**Tuning the density of CrB (Cmcm) by strain along [010] under uniaxial stress**

At which strain along [010] under uniaxial stress does the density of CrB (Cmcm) come to 6.345 g/cm³, within 0.007 g/cm³? Calculations with PBEsol in VASP answer this. Runs are available only at the following settings: -2, -1, 0, +1 and +2 %.

Starting at -1 %, the calculation gives 6.445 g/cm³. At this point the value is too high. We know that stretching a crystal usually lowers its density. Following that, the next choice is 0 %, and the result is 6.411 g/cm³. From a straight line through the two latest results, the target should be reached at roughly +1.9 %. At +2 %, the nearest setting available, the result is 6.343 g/cm³. The result lies within the tolerance, and the search is finished.